Finding the strain along [0001] under uniaxial stress at which ScGaCu2O4 (P-3m1) has a desired mean nearest-neighbour distance

Using VASP 6.6.1 with PBEsol, we searched for the strain along [0001] under uniaxial stress that brought the mean nearest-neighbour distance of ScGaCu2O4 (P-3m1) to 1.870 Å, within a tolerance of 0.002 Å. Only the settings -1.6, -0.8, 0, +0.8 and +1.6 % were available for the calculations.

The search began at 0 %, which gave 1.884 Å.

Because stretching a crystal usually moves its atoms apart and the last result was too high, the search proceeded to −1.6 %. This run gave 1.869 Å. This met the target of 1.870 Å within the tolerance, completing the search after two runs.